**On the formation energy of crystals that contain indium and the choice of a crystal with a set value**

To find which of 15 crystals that contain indium reaches a formation energy of -0.3067 eV/atom to within 0.0500 eV/atom, candidates were calculated in turn using PBEsol as implemented in VASP.

Values of the mean nearest-neighbour distance from earlier calculations are available for all candidates and are given in the table.

| candidate | structure | mean nearest-neighbour distance (Å) |
|---|---|---|
| Ga2In5N7 | R3m | 2.06 |
| Mg5Ga2In | C222 | 3.03 |
| GaIn5As6 | P-4m2 | 2.60 |
| LiMgIn2 | F-43m | 3.05 |
| MnIn2SnTe4 | I-42m | 2.89 |
| Sc6InBiN8 | C2/m | 2.22 |
| AlGa6InAs4P4 | P1 | 2.39 |
| InBSb2 | P-4m2 | 2.47 |
| InAg5 | Pmm2 | 2.85 |
| Sc2AlInN4 | Pmma | 2.12 |
| ScGa2In3N6 | C2/m | 2.19 |
| Al3In2As2P3 | R3m | 2.41 |
| ScAl2InN4 | Ama2 | 1.94 |
| Ga2In3Sb5 | C2 | 2.70 |
| In2AsN | R3m | 2.29 |

Earlier results for crystals that contain indium show that those with a larger mean nearest-neighbour distance mostly have a higher formation energy, and this trend guided the choice.

A calculation for Sc2AlInN4, the first candidate, yields -1.2118 eV/atom. Too low a value calls for a larger mean nearest-neighbour distance, so Ga2In3Sb5, with 2.70 Å, follows and gives -0.0884 eV/atom. According to a linear estimate, the target corresponds to a mean nearest-neighbour distance of about 2.59 Å. The candidate closest to this among those left is GaIn5As6 (2.60 Å), with a result of -0.2019 eV/atom. A straight line through the last two results puts the target at a mean nearest-neighbour distance of about 2.51 Å. Of the remaining candidates, InBSb2 comes closest with 2.47 Å, and it gives 0.3977 eV/atom. The outcome for InBSb2 runs counter to the expected trend, so the mean nearest-neighbour distance cannot be the sole guide. As the value is above the target, ScGa2In3N6 is chosen next for its smaller mean nearest-neighbour distance of 2.19 Å, and it gives -0.2856 eV/atom. Its result meets the target of -0.3067 eV/atom within the tolerance, which identifies it as the crystal sought.